The aim was to find the biaxial strain in the (001) plane at which the maximum zone-centre phonon frequency without LO shift of VAl3 (I4/mmm) came to 344.92 cm⁻¹, within 3.00 cm⁻¹. The runs used PET-MAD-S 1.6 in UPET. Only a fixed set of settings was available for the simulations: 0, +1.2, +2.4 and +3.6 %.

A first calculation at +2.4 % yielded 362.90 cm⁻¹.

That was too high, and a single run could not show which way to go, so a second run followed at 0 %. It gave 401.60 cm⁻¹.

The last two runs, joined by a straight line, pointed to roughly +3.5 %. At +3.6 %, the closest setting on offer, the result was 345.40 cm⁻¹.

With that, the target of 344.92 cm⁻¹ was met, and the search stopped.

All of these runs are collected in the following table, in the order they were carried out.

```
strain (%)  max. phonon at Γ, no LO shift (cm⁻¹)
2.4                                       362.90
0                                         401.60
3.6                                       345.40
```